The task: find the biaxial strain in the (001) plane at which Al3Ga2Sb5 (Cm) has a density of 4.835 g/cm³, give or take 0.010 g/cm³. Each trial is a PBE calculation run in VASP 6.6.1. Only the settings -4.5, -3, -1.5 and 0 % are open to us, so we work with these.

As a starting point we take 0 %, which gives 4.565 g/cm³. The current value is too low, and stretching a crystal usually lowers its density. Both together point to -3 % as the next setting. Running it gives 4.743 g/cm³. The last two runs define a straight line that meets the target at around -4.6 %. At -4.5 %, the closest setting, we get 4.835 g/cm³. That is close enough to the target of 4.835 g/cm³, and we can stop.